The task: among 10 crystals that contain bismuth, find one whose minimum direct gap is 3.227 eV, within 0.100 eV. We run G0W0@PBE in VASP for one crystal at a time. We did not relax the structures with the same method. That step was done with PBE+D3(BJ). Here is the mean atomic mass of each candidate. These values are already known.

| candidate | mean atomic mass (u) |
|---|---|
| BiTeF (P6_3mc) | 119 |
| NbBiI8 (C2/m) | 132 |
| BiSbTe3 (R3m) | 143 |
| BiClO (P4/nmm) | 87 |
| BiBrO (P4/nmm) | 102 |
| Bi2Te2O (P4/nmm) | 138 |
| BiSb3Te3Se3 (R3m) | 119 |
| LiBiO2 (P4mm) | 62 |
| BiSbI3Cl3 (P3) | 102 |
| AlBiO3 (P4mm) | 57 |

Earlier results give us a rule of thumb for crystals that contain bismuth. When the mean atomic mass is higher, the minimum direct gap is mostly smaller. This guides which candidate we try.

First candidate: BiSb3Te3Se3. Its minimum direct gap is 0.305 eV. We are below the target. So we look for a lower mean atomic mass. LiBiO2, at 62 u, gives 2.225 eV. The result is too low. We move to a lower mean atomic mass and take AlBiO3 (57 u). It gives 3.325 eV. That is close enough to 3.227 eV. This crystal is the one we wanted.